## Matching a target volume per atom across crystals of four elements

Among 12 crystals of four elements, we look for a volume per atom of 14.0 Å³, within 0.7 Å³. One candidate at a time, LDA calculations in SIESTA give the volume per atom.

The following table gives the mean atomic mass, known in advance, for each candidate.

\begin{tabular}{lrr}
\hline
candidate & structure & mean atomic mass (u) \\
\hline
KInSeO & Pmm2 & 62 \\
MgCdSn2O4 & Pm & 55 \\
Sr2TiIrO6 & P4/mmm & 51 \\
Cu2HgSiTe4 & Pmn2\_1 & 108 \\
YAl2InN4 & P2/m & 39 \\
Mg2GaIn2Hg & Pm & 91 \\
WMo3Te7Se & P3m1 & 120 \\
TaNb2CN2 & Immm & 68 \\
Al3Ga2Sb4P & R3m & 74 \\
MgSnAsP & R3m & 62 \\
ZnPbSbAs & I2\_12\_12\_1 & 117 \\
Sc4AlInN6 & Cmmm & 34 \\
\hline
\end{tabular}

Earlier results for crystals of four elements suggest a rule of thumb. If the mean atomic mass is higher, the volume per atom is mostly larger as well, and this steers the search.

We start with Cu2HgSiTe4, which gives 27.0 Å³. Since the value is too high, we try MgCdSn2O4, which has a lower mean atomic mass (55 u). It gives 16.0 Å³. Too high, so we pick Sr2TiIrO6, with a lower mean atomic mass of 51 u, and get 11.7 Å³. The search ends here without a match. The results so far and the search rule place the wanted crystal at a mean atomic mass between 51 u and 55 u, but none of the untried candidates falls in that range. The closest result is that of MgCdSn2O4, at 16.0 Å³.